Selecting from crystals that contain strontium by bulk modulus

Sought is the one among 14 crystals that contain strontium whose bulk modulus equals 26.73 GPa within 4.00 GPa. Each candidate is calculated in turn with PET-OMat-S using UPET. Listed below is the volume per atom for each candidate, as found in earlier calculations.

| candidate | volume per atom (Å³) |
|---|---|
| SrPd2 (cubic Laves) | 20.8 |
| SrNi5 (P6/mmm) | 14.4 |
| SrMgGe (P-6m2) | 28.5 |
| SrZrSi2 (Amm2) | 23.0 |
| SrAlGaSe4 (P4/nbm) | 27.8 |
| Sr2NbVO6 (P4/mmm) | 13.1 |
| Sr2Ca2LiGaAs4 (Cm) | 26.5 |
| Sr3BiP (P-6m2) | 43.4 |
| Sr2ZnOsO6 (P4/mmm) | 13.1 |
| SrTaSeO2 (P4/mmm) | 17.6 |
| K5Sr2Bi3 (I4/mmm) | 45.4 |
| SrCa (Pmma) | 48.3 |
| Sr2MgCd3Bi2Sb2 (Cm) | 32.3 |
| Sr2AgAuAs2 (P-6m2) | 25.5 |

Guiding the choice is a trend seen in earlier results for crystals that contain strontium: a larger volume per atom mostly goes with a lower bulk modulus. For SrTaSeO2, the first candidate, the result is 114.63 GPa. For Sr3BiP, chosen for its larger volume per atom of 43.4 Å³ after a result that was too high, the calculation gives 24.51 GPa. With this crystal found, the search is complete after two runs.